### Finding the volume per atom that gives BiN (zinc blende) the wanted pressure

At which volume per atom does the pressure of BiN (zinc blende) reach -2.9 GPa, within 0.6 GPa? I ran PBE calculations in the unnamed plane-wave code to find out. Calculations were possible at 20.218, 20.967, 21.395, 21.783, 21.823, 22.251 and 23.534 Å³, and at no other settings.

Run 1 at 21.395 Å³ comes out at 0.0 GPa.

A smaller volume means a higher pressure. Given that the value is too high, 21.783 Å³ is the sensible next setting, and it gives -1.5 GPa.

A straight line through the last two runs reaches the target at about 22.145 Å³. The nearest available setting is 22.251 Å³, which gives -3.0 GPa.

Good enough. The search ends here, after three runs in total.